Determination of the strain along [010] under uniaxial stress that yields a prescribed volume per atom in Al2In2BiSbAs2 (Pmm2)

A sequence of runs with PBE in VASP 6.6.1 is carried out to identify the strain along [010] under uniaxial stress at which the volume per atom of Al2In2BiSbAs2 (Pmm2) equals 29.981 Å³ within 0.020 Å³. The settings considered here are restricted to -3, -2, -1 and 0 %.

The first run, at 0 %, yields 30.408 Å³. It is known that stretching a crystal usually gives it more volume. With the current value too high, the calculation was therefore repeated at −1 %, which yielded 30.309 Å³. Since the target was approached but not reached, the setting is moved further, to −2 %, resulting in 30.152 Å³. From a straight line through the two most recent results, the target is expected at about −3.1 %. The run is made at −3 %, the nearest available setting, and gives 29.991 Å³. The result is therefore sufficiently close to the target of 29.981 Å³, and no further runs were needed.